The task is to find, among 10 crystals that contain zinc, one whose effective electron mass is 0.199 mₑ to within 0.010 mₑ. Each candidate is calculated in turn with WC in FLEUR. Before these calculations, the structures had been relaxed with PBEsol, which is not the method used for the values here. The following table gives the minimum direct gap for each candidate, as obtained in earlier calculations.

| candidate | structure | minimum direct gap (eV) |
|---|---|---|
| ZnBeS2 | P-4m2 | 3.1 |
| MgZn2O3 | P3m1 | 1.2 |
| ZnPbSeS | R3m | 1.4 |
| MgZnFeH6 | F-43m | 2.0 |
| CaZnSe2 | P3m1 | 1.3 |
| ZnAl2SnN4 | Pm | 0.8 |
| ZnO | wurtzite | 0.7 |
| CaZn2As2 | P-3m1 | 0.4 |
| MgZn5O6 | Cm | 1.1 |
| MgZnSe2 | R-3m | 0.6 |

We can use what is known about crystals that contain zinc. In earlier results, those with a larger minimum direct gap mostly had a larger effective electron mass, and we choose the next candidate accordingly.

The first candidate is MgZn5O6, and its effective electron mass comes out as 0.182 mₑ. To bring the result up, we pick a crystal with a larger minimum direct gap, namely MgZn2O3 at 1.2 eV. The calculation gives 0.205 mₑ. That is within the tolerance, so this crystal is the one we wanted.